Searching crystals of space group Cm that contain tin for a chosen Debye temperature

We look for a crystal with a Debye temperature of 400.4 K within 10.0 K among 15 crystals of space group Cm that contain tin. Each candidate gets its own PET-MAD-S 1.6 calculation in UPET. Earlier calculations give the mean nearest-neighbour distance of each candidate, as the following table lists.

```
candidate     mean nearest-neighbour distance (Å)
Sn8Pb2Te5Se5                                2.986
Cu4GeSnTe6                                  2.587
Si4Ge4SnC                                   2.235
Si7Ge4Sn                                    2.390
Si4SnC5                                     1.907
Al2WSnO8                                    1.835
Si6GeSn                                     2.388
Sc2Sn2Te5                                   2.933
Si7Sn5                                      2.473
Si7Ge3Sn2                                   2.423
Ge4Sn3Te6Se                                 2.856
GeSn2Sb                                     2.811
SiGe8Sn                                     2.456
Ge3Sn5C2                                    2.316
Si3Ge4Sn3                                   2.500
```

To choose candidates, we use a trend from earlier results: among crystals of space group Cm that contain tin, a larger mean nearest-neighbour distance mostly comes with a lower Debye temperature.

First we compute Si6GeSn and find a Debye temperature of 438.0 K.

We need a larger mean nearest-neighbour distance and take SiGe8Sn, with 2.456 Å. It returns 307.9 K.

Since the value is too low, we choose Si7Ge4Sn, with a smaller mean nearest-neighbour distance of 2.390 Å, and obtain 406.0 K.

With this the target 400.4 K is reached, and this crystal is our answer. The search uses three runs.